**Searching crystals of space group P-1 for a target band gap**

The task is to pick out, from 8 crystals of space group P-1, one with a band gap of 2.193 eV within 0.200 eV. The candidates are calculated singly with PBE in CP2K.

Here is the formation energy of every candidate, as found in earlier calculations.

```
candidate       formation energy (eV/atom)
Ba3Ge2B6O16                         -2.436
LaLuTa2O8                           -3.253
LaYH2O4                             -2.593
Zr7N4O8                             -2.769
LaMnCuIr2As12                       -0.318
Zr7As4O8                            -2.272
Zr7P4O8                             -2.348
Li3GaMo2As2O14                      -1.712
```

For crystals of space group P-1, past results suggest that a smaller band gap usually comes with a higher formation energy. We pick candidates with that in mind. Our first calculation, for Ba3Ge2B6O16, gives 4.037 eV. To bring the value down to the target, we chose a crystal with a higher formation energy, namely Li3GaMo2As2O14 at -1.712 eV/atom. The result is 2.752 eV. That is too high, so we moved to a crystal with a higher formation energy: LaMnCuIr2As12, at -0.318 eV/atom. It gives 0.000 eV. We are stopping the search at this point. Based on what we have computed and on the rule we followed, the wanted formation energy lies somewhere between -1.712 eV/atom and -0.318 eV/atom. None of the candidates still untried sits in that interval. For the record, Li3GaMo2As2O14's value of 2.752 eV was the closest we got.